I search for the strain along the line at right angles to a shortest lattice vector under uniaxial stress at which the mean nearest-neighbour distance of SnO (single layer) comes to 2.280 Å, accepting a deviation of 0.001 Å. Each run is a PBE calculation in CP2K 2026.2. Runs are only possible at 0, +0.75, +1.5 and +2.25 %.

At +2.25 % I obtain 2.267 Å. I began with the setting at the end of the range. The value there is too low, so the remaining candidates all lie on one side, and I continue with +1.5 %, which gives 2.271 Å.

From the last two points, a straight line gives roughly -0.19 %. The closest setting I can use is 0 %, and it gives 2.280 Å. The result lies within the tolerance, and I end the search.